Among 12 crystals of space group I4/mmm, we are looking for one whose Young's modulus is 249.22 GPa, to within 20.00 GPa. Each candidate is calculated in turn with MACE-MPA-0 in MACE 0.3.16. For each candidate, the mean nearest-neighbour distance is already known from earlier calculations. The values are collected in the following table.

| candidate | mean nearest-neighbour distance (Å) |
|---|---|
| Ta3Nb3Co4Cu2 | 2.68 |
| ScGa4Mo2 | 2.63 |
| Hf4TaC5 | 2.28 |
| Ti3Nb2N5 | 2.11 |
| Fe5Cu3 | 2.52 |
| Ta2NbC3 | 2.23 |
| Fe2Pd3Pt2 | 2.67 |
| Cu2Ir | 2.60 |
| NaIn2 | 3.32 |
| Na2SnBi5 | 3.48 |
| Ba3Ru2O7 | 2.23 |
| Ta2NbCo2Cu | 2.67 |

For crystals of space group I4/mmm, earlier results point to an opposite trend: a larger mean nearest-neighbour distance mostly means a lower Young's modulus. That trend guides our choice.

The search opens with Hf4TaC5, whose calculated Young's modulus is 531.69 GPa.

Too high. The next candidate should have a larger mean nearest-neighbour distance, so we pick NaIn2, with 3.32 Å, and get 24.01 GPa.

The result is below the target. We therefore move to a smaller mean nearest-neighbour distance and try Ta3Nb3Co4Cu2 (2.68 Å), which gives 138.23 GPa.

The value lies below the target, so we turn to Fe5Cu3, whose mean nearest-neighbour distance of 2.52 Å is smaller. It comes out at 153.37 GPa.

After four runs, we have to stop here. The results and the search rule point to a mean nearest-neighbour distance somewhere from 2.28 Å to 2.52 Å, and no candidate we have not yet tried lies in that window. The nearest we came was Fe5Cu3's value of 153.37 GPa.